For Sn (Ia-3), the goal is a volume per atom of 30.000 Å³ within 0.010 Å³, and the strain along [001] under uniaxial stress that gives it is sought through GFN1-xTB calculations in tblite. The available settings were limited to -2, -1, 0, +1 and +2 %.

Starting at 0 %, the calculation gives 29.979 Å³.

It is known that stretching a crystal usually gives it more volume. With the current value too low, this points to +2 %, and the result there is 30.073 Å³.

The runs at 0 % and +2 % lie on either side of the target, so +1 % is chosen next. The result is 30.032 Å³.

No available setting reaches the target of 30.000 Å³ within the tolerance. It lies between the results for the neighbouring settings 0 % and +1 %, but neither comes close enough. The closest is 0 %, with 29.979 Å³, and a straight line between the two results reaches 30.000 Å³ at about +0.4 %.